A screen of crystals of space group Pm for a target minimum direct gap

The target is a minimum direct gap of 1.62 eV, within 0.07 eV. The candidates are 13 crystals of space group Pm. One candidate at a time is calculated with PBE in VASP.

The mean nearest-neighbour distance of every candidate is known from earlier calculations. It is listed below.

| candidate | mean nearest-neighbour distance (Å) |
|---|---|
| Al12SbAs9P2 | 2.4537 |
| Si3Ge5 | 2.4267 |
| Al3InAs2P2 | 2.4469 |
| Lu2SiGeO7 | 1.7726 |
| YAl2InN4 | 1.9726 |
| Nb3Ga3N8 | 1.9360 |
| SiGe2Sn3N8 | 1.8961 |
| ZrSi2Ge2SnN8 | 1.8287 |
| Sc2Sb2Te5Se | 2.8834 |
| Zn2Pb4Te5Se | 2.8483 |
| MgZn7O8 | 1.9979 |
| Cd8TeSe3S4 | 2.6127 |
| Ga10SbAsP8 | 2.3964 |

Among crystals of space group Pm, a larger mean nearest-neighbour distance mostly goes with a smaller minimum direct gap. This rule comes from earlier results. It is used to pick the next candidate. Candidate one is Nb3Ga3N8. The calculated value is 2.01 eV. The value is too high. The search moves to a larger mean nearest-neighbour distance. For MgZn7O8, with 1.9979 Å, the result is 0.97 eV. The result falls short. Next comes YAl2InN4, with a smaller mean nearest-neighbour distance of 1.9726 Å. The calculation gives 1.63 eV. This is the crystal sought. The search stops after three runs.